The aim is to find, among 11 films that contain cadmium, a crystal whose surface energy comes to 0.173 J/m² within 0.030 J/m². The surface energy of one candidate at a time is calculated with r2SCAN in the unnamed code. For each candidate, the mean nearest-neighbour distance is already available from earlier calculations and is collected in the table that follows.

| candidate | crystal structure | film | mean nearest-neighbour distance (Å) |
|---|---|---|---|
| Mg2Cd3Te3Se2(010) | Cm | 4.5 Å | 2.6040 |
| Zn2Cd2HgS5(11-20) | R3m | 6.0 Å | 2.3817 |
| Mg2ZnCdSe4(100) | I-42m | 11.8 Å | 2.4468 |
| CdHg2Te2Se(11-20) | P3m1 | 9.2 Å | 2.7019 |
| CdHgS2(100) | Pna2_1 | 7.2 Å | 2.4667 |
| Mg2Zn2CdTe5(010) | Imm2 | 8.9 Å | 2.6830 |
| Cd2SeS(110) | P4/mmm | 11.0 Å | 2.7062 |
| Cd2Ag3BiO6(010) | C2/m | 15.2 Å | 2.1079 |
| CdSiP2(110) | I-42d | 14.0 Å | 2.3072 |
| ZnCdO2(11-20) | P3m1 | 6.7 Å | 1.9638 |
| CdSnO3(11-20) | R3c | 5.5 Å | 2.0496 |

Since earlier results for films that contain cadmium show that those with a larger mean nearest-neighbour distance mostly have a lower surface energy, the mean nearest-neighbour distance served as a guide in choosing the next candidate.

The first candidate is ZnCdO2(11-20), which gives 0.843 J/m². The result is too high. A crystal with a larger mean nearest-neighbour distance is chosen next, namely CdHgS2(100), with 2.4667 Å, and the calculation gives 0.295 J/m². From a straight line through the previous two points, the target should correspond to a mean nearest-neighbour distance of about 2.5787 Å. The candidate nearest to this is Mg2Cd3Te3Se2(010), with 2.6040 Å, which gives 0.305 J/m². The result for Mg2Cd3Te3Se2(010) moved away from the target, against the rule of thumb, which shows that the mean nearest-neighbour distance is not all that matters. The search continues from here. To bring the value down, the search turns to CdHg2Te2Se(11-20), which has a larger mean nearest-neighbour distance of 2.7019 Å. Its result is 0.171 J/m². This crystal is the one that was looked for, and the search stopped here.